For AlCo (CsCl type), the task is to tune the pressure until the lattice parameter a is 2.8506 Å to within 0.0040 Å. The calculations were done with PBE in VASP. Only 0, 5, 10, 15 and 20 GPa are available as settings for the runs, so intermediate values can't be checked directly.

Starting at 20 GPa, the result is 2.7653 Å. The current value is too low, and pressure usually shortens the lattice parameters. That makes 10 GPa the sensible next step. It gave 2.8039 Å.

Drawing a straight line through the last two results puts the target at roughly −2.1 GPa. The closest available setting, 0 GPa, gives 2.8512 Å. Good enough, as it's inside the tolerance, and the search ends there.